**Searching crystals that contain germanium for a wanted band gap**

I want to find which of 12 crystals that contain germanium has a band gap of 2.22 eV, within 0.10 eV. I calculate the band gap for one candidate at a time with PBEsol in CP2K.

I collected the mean nearest-neighbour distance of the candidates from earlier calculations:

| candidate | mean nearest-neighbour distance (Å) |
|---|---|
| HfSi2GeO8 (P3) | 1.6628 |
| Y3GeN3O2 (Fmm2) | 2.0556 |
| Li2MoGeO6 (R-3) | 1.9220 |
| CoNi2PtGe4 (Pm) | 2.3649 |
| KGeAsO (R3m) | 2.1176 |
| Si2GeC (P-4m2) | 2.0707 |
| YTaGe2O8 (I-4m2) | 1.8354 |
| Ni4SiGe (Pmc2_1) | 2.3277 |
| Si3Ge5Pb2 (C2) | 2.4941 |
| Cd2SiGeAs3P (P1) | 2.4007 |
| VWSi3Ge (P4mm) | 2.5481 |
| Ge3Sn2Te2Se2S (Cm) | 2.7391 |

Previous results for crystals that contain germanium link a larger mean nearest-neighbour distance with a smaller band gap in most cases, and I choose the next candidate with that in mind. Starting with KGeAsO, I get a band gap of 0.36 eV. The result is below the target, so I picked YTaGe2O8, with a smaller mean nearest-neighbour distance of 1.8354 Å. Result: 3.38 eV. The linear estimate from the last two results is a mean nearest-neighbour distance of about 1.9438 Å. The closest remaining candidate is Li2MoGeO6, at 1.9220 Å, which gives 2.24 eV. This is within tolerance, so the search ends here after three runs.